The target is a minimum direct gap of 0.643 eV ± 0.002 eV for ZnCdSe2 (P6_3mc). The biaxial strain in the (0001) plane is varied and each setting is evaluated with PBEsol in VASP 6.6.1. Calculations are available only at the following settings: -3, -1.5, 0, +1.5 and +3 %.

The first run, at 0 %, gives 0.622 eV.

The value falls short of the target, and the direction of change is not yet known. A run at +3 % gives 0.644 eV.

This meets the target of 0.643 eV within tolerance, and the search stops.

Interpolating between the calculated points, 0.643 eV is reached at about +2.86 %.